# Which of the crystals that contain oxygen has the band gap we want?

Which of these 11 crystals that contain oxygen has a band gap of 2.619 eV, within 0.200 eV? We calculate the band gap for one candidate at a time, using PBE0@PBE in GPAW 26.7.0. The crystal structures themselves come from an earlier relaxation with r2SCAN+D3(BJ), a separate method. Here is the mean atomic mass of each candidate, which is already known:

| candidate | mean atomic mass (u) |
|---|---|
| GeSnO3 (C2/m) | 48 |
| BiClO (P4/nmm) | 87 |
| ZnSn2O3 (Cmm2) | 58 |
| CaH2O2 (P-3m1) | 15 |
| Hg2SO4 (P2/c) | 71 |
| AsP2H5O10 (P-1) | 17 |
| MgSn5O6 (Cm) | 59 |
| Ge2CO2 (I-4m2) | 38 |
| Si2H2O3 (R-3) | 15 |
| MgSn3O4 (I4mm) | 56 |
| ZnSn5O6 (P4mm) | 63 |

We can use a trend seen in earlier results for crystals that contain oxygen. Those with a higher mean atomic mass mostly have a smaller band gap, which tells us where to look.

First we calculate AsP2H5O10 and get a band gap of 7.271 eV. That is too high, so next we try a crystal with a higher mean atomic mass: MgSn5O6, whose mean atomic mass is 59 u. It gives 1.864 eV. With a straight line through the last two results, the target should be at a mean atomic mass of about 53 u. Nearest to that among the rest is MgSn3O4, at 56 u, which gives 2.594 eV. So this is the crystal we were looking for, and the search stops here after three runs.